Selecting among crystals that contain indium by minimum direct gap

Task: find which of 13 crystals that contain indium has a minimum direct gap of 1.608 eV, within 0.080 eV. Minimum direct gap is calculated one candidate at a time with PBE0 in VASP. Structural relaxation was done separately, with r2SCAN, before these runs.

Each candidate's mean atomic mass is known in advance:

| candidate | structure | mean atomic mass (u) |
|---|---|---|
| Sc4InN5 | Immm | 36 |
| Sc4AlIn3N8 | Pm | 41 |
| Ga3InSb4 | Amm2 | 101 |
| AlInCd2O5 | P6_3/mmc | 50 |
| GaInCu2O4 | P2/m | 47 |
| ScAlGaInAs4 | Pm | 70 |
| Sc6AlInN8 | C2/m | 33 |
| GaIn5N6 | P31m | 61 |
| InBN2 | P3m1 | 38 |
| Sc3InN4 | P2_1/m | 38 |
| GaInSb2 | R3m | 107 |
| AlGaIn2P4 | R3m | 56 |
| GaIn2Sb2P | I-4m2 | 96 |

Earlier results for crystals that contain indium show that those with a higher mean atomic mass mostly have a smaller minimum direct gap. This guides the choice of the next candidate.

Candidate one, Ga3InSb4, yields 0.231 eV.

To raise the value, GaIn5N6 (mean atomic mass 61 u, so lower) is tried: 1.654 eV.

With this result inside the tolerance, this crystal is the answer. The search ends.